Of 12 crystals of three elements, we looked for one with a mean nearest-neighbour distance of 2.158 Å to within 0.030 Å, calculating the mean nearest-neighbour distance with LDA+U in the unnamed code for one candidate at a time.

The mean atomic mass was already known for each candidate and is listed below.

| candidate | structure | mean atomic mass (u) |
|---|---|---|
| Mg4Se3S | R3m | 45.77 |
| YCuO2 | P6_3/mmc | 46.11 |
| SiGeO4 | Cmmm | 27.45 |
| Ti3SbO2 | P-3m1 | 49.56 |
| InCuO2 | R-3m | 52.59 |
| MgTiO3 | cubic perovskite | 24.03 |
| Ga2CoO4 | spinel | 37.48 |
| ScRh3C | Pm-3m | 73.14 |
| ZrHfO4 | P-4m2 | 55.62 |
| ZrSiO4 | Cmmm | 30.55 |
| Cd2SeS | P3m1 | 83.96 |
| CuScO2 | R-3m | 35.12 |

Earlier results for crystals of three elements showed that those with a higher mean atomic mass mostly had a larger mean nearest-neighbour distance, and this guided the choice.

1. First, SiGeO4 was calculated and gave 1.792 Å.
2. Too low: the next choice was ZrHfO4, whose mean atomic mass was higher at 55.62 u. The result was 2.060 Å.
3. To bring the value up, we picked ScRh3C, with a higher mean atomic mass of 73.14 u, and obtained 2.174 Å.

That matched the target of 2.158 Å, so the search stopped after three runs.